Which of 10 crystals of three elements reaches a density of 8.86 g/cm³ within 0.10 g/cm³? I address this with r2SCAN calculations in the unnamed code, one candidate after another. Below, the candidates are listed with their mean atomic mass, which is already known.

```
candidate,mean atomic mass (u)
CdSnSe2 (P4/mmm),97
ScCrO3 (R3c),29
LiTaS2 (P6_3/mmc),63
TiTa3Si8 (C222),68
LaScO3 (P-6m2),46
In2Cu3Ag (P3m1),88
LaY3O6 (P3m1),50
SnPI (Cm),92
InAgSe2 (R-3m),95
SrMg2As2 (P-3m1),57
```

Earlier results for crystals of three elements show that those with a higher mean atomic mass mostly have a higher density. I use this trend to guide the choice of the next candidate.

I start with TiTa3Si8, whose density comes out as 7.88 g/cm³.

Too low. A crystal with a higher mean atomic mass comes next, namely In2Cu3Ag at 88 u, which gives 8.82 g/cm³.

This crystal is the one sought, as its value is close enough to 8.86 g/cm³ to meet the tolerance.